The task is to find a crystal with a mean nearest-neighbour distance of 2.471 Å, within 0.008 Å, among 10 crystals of space group P6_3/mmc that contain cobalt. Calculations run one by one with PBEsol in the unnamed code.

Candidates and their known mean atomic mass:

```
candidate,mean atomic mass (u)
In3Co,100.8
NbCo2,70.3
MnCoGe,62.2
Co3Mo,68.2
TaCo2,99.6
CoAgO2,49.7
Co2Si,48.7
Nb4CoS8,52.8
TiCo2,55.2
MgCo2,47.4
```

The search relies on earlier results for crystals of space group P6_3/mmc that contain cobalt. In these, the mean nearest-neighbour distance is mostly larger where the mean atomic mass is higher. Candidate 1 is Nb4CoS8. The calculated mean nearest-neighbour distance is 2.358 Å. The result is below the target. Co3Mo has a higher mean atomic mass (68.2 u) and is tried next. It gives 2.462 Å. Drawing a straight line through the last two results gives a mean atomic mass of about 69.5 u. NbCo2, at 70.3 u, is the nearest candidate left. Its result is 2.476 Å. This is the crystal the search was for. The search ends.